## Determining the pressure needed for a given maximum atomic spin moment of TaNb4VN6 (P4/mmm)

This section shows how the pressure needed for a maximum atomic spin moment of 0.89 μB in TaNb4VN6 (P4/mmm) can be found by calculation. We accept a deviation of 0.01 μB and use WC in SIESTA. Before these calculations were made, the structures were relaxed with PBEsol. Only the settings 0, 2.5, 5 and 10 GPa are available for the calculations.

A first calculation is made at 0 GPa. The result is 1.05 μB. Since the first run sat at the edge of the available settings and its value was too high, the remaining settings all lie on one side. Of these, 5 GPa is tried next and gives 0.96 μB. If we draw a straight line through the last two runs, it meets the target at roughly 8.9 GPa. We therefore take the nearest available setting, 10 GPa, and obtain 0.89 μB. The value agrees with the target of 0.89 μB within the tolerance, which concludes the search after three runs.